Which of 10 films with (010) faces has an ionisation energy of 4.6 eV, within 0.1 eV? To answer this, we calculated the ionisation energy of the candidates one at a time, with SCAN in VASP. Before these calculations, the crystal structures had been relaxed with r2SCAN.

As a starting point, the band gap of each candidate, obtained in earlier calculations, is given in the table below.

```
candidate,crystal structure,film,band gap (eV)
Al2Se3(010),Cc,6.7 Å,2.5
Ga2InAs3(010),Imm2,18.7 Å,0.8
Ta2O5(010),Cmmm,19.7 Å,1.3
AlIn2As2P(010),Imm2,12.5 Å,1.3
Ge2Sb2Te5(010),Cm,12.0 Å,0.5
TiO2(010),Pbca,4.6 Å,3.8
Al6SbAs3P2(010),Cm,18.2 Å,1.6
RbAuI3(010),C2/m,11.8 Å,1.1
AlGa2As2P(010),Cm,5.9 Å,0.6
ZrSiGe2O8(010),Cmmm,9.6 Å,2.4
```

Among films with (010) faces, a larger band gap has generally gone together with a higher ionisation energy in earlier results, so the search was steered accordingly.

A first calculation, for TiO2(010), yielded an ionisation energy of 8.5 eV. With the value above the target, we moved to Ge2Sb2Te5(010), whose band gap of 0.5 eV is smaller, and found 4.6 eV. The search therefore stopped with this crystal as the one being looked for.